**A target linear thermal expansion coefficient at 300 K: choosing among crystals of space group P4/mmm**

Suppose we need a linear thermal expansion coefficient at 300 K of 8.25 ×10⁻⁶/K, within 0.60 ×10⁻⁶/K, and have 12 crystals of space group P4/mmm to choose from. Using PET-OMAD-S in UPET, we calculate the linear thermal expansion coefficient at 300 K of one candidate after another. We start from the Debye temperature values of the candidates, which come from earlier calculations:

\begin{tabular}{lr}
\hline
candidate & elastic Debye temperature (K) \\
\hline
CuRh & 368 \\
Al2CoOs & 490 \\
ZnNi & 425 \\
Sr2TeS & 256 \\
Ba2TeS & 201 \\
Ca2TeS & 316 \\
ScTiRu2 & 401 \\
CuPt & 278 \\
Ti2CN & 897 \\
NaAgCl2 & 224 \\
NbMo3 & 380 \\
ScAlN2 & 982 \\
\hline
\end{tabular}

For crystals of space group P4/mmm, earlier results suggest that the linear thermal expansion coefficient at 300 K is mostly smaller when the Debye temperature is higher. We let this guide the search.

The calculation for CuRh, the first candidate, gives 15.22 ×10⁻⁶/K. The result is above the target, so we move to a higher Debye temperature. The crystal Al2CoOs, at 490 K, gives 8.14 ×10⁻⁶/K. That is close enough to the target of 8.25 ×10⁻⁶/K, so this crystal is the answer.